Among 12 crystals of space group P-3m1, one with an elastic constant C12 of 17 GPa, within 4 GPa, is sought. Each candidate gets a separate MACE-MPA-0 calculation in MACE. Earlier calculations give the mean nearest-neighbour distance of each candidate:

```json
[
  {"candidate": "Ti3C2N", "mean nearest-neighbour distance (Å)": 2.14},
  {"candidate": "BaMg2As2", "mean nearest-neighbour distance (Å)": 2.85},
  {"candidate": "YScIn2O6", "mean nearest-neighbour distance (Å)": 2.15},
  {"candidate": "Ba3Ru2SnO9", "mean nearest-neighbour distance (Å)": 2.22},
  {"candidate": "Sr2CaTe3", "mean nearest-neighbour distance (Å)": 3.29},
  {"candidate": "ZnNiBi2", "mean nearest-neighbour distance (Å)": 2.70},
  {"candidate": "GaIn2SbAs2", "mean nearest-neighbour distance (Å)": 2.82},
  {"candidate": "CoNi3Cu2Sn6", "mean nearest-neighbour distance (Å)": 2.58},
  {"candidate": "AlAuTe2", "mean nearest-neighbour distance (Å)": 2.91},
  {"candidate": "ZnCu2SnO4", "mean nearest-neighbour distance (Å)": 1.91},
  {"candidate": "Sn6SeS5", "mean nearest-neighbour distance (Å)": 2.94},
  {"candidate": "Mg2GeO4", "mean nearest-neighbour distance (Å)": 1.87}
]
```

In earlier results for crystals of space group P-3m1, those with a larger mean nearest-neighbour distance mostly have a lower elastic constant C12. The choice of candidate follows this trend. Candidate one is Ba3Ru2SnO9, at 94 GPa. A larger mean nearest-neighbour distance should lower the result, so Sn6SeS5 (2.94 Å) follows and gives 37 GPa. By a linear estimate from the last two results, the target lies near a mean nearest-neighbour distance of 3.19 Å. The closest candidate left is Sr2CaTe3 (3.29 Å), which yields 18 GPa. This crystal fits the target, and no further candidates are needed.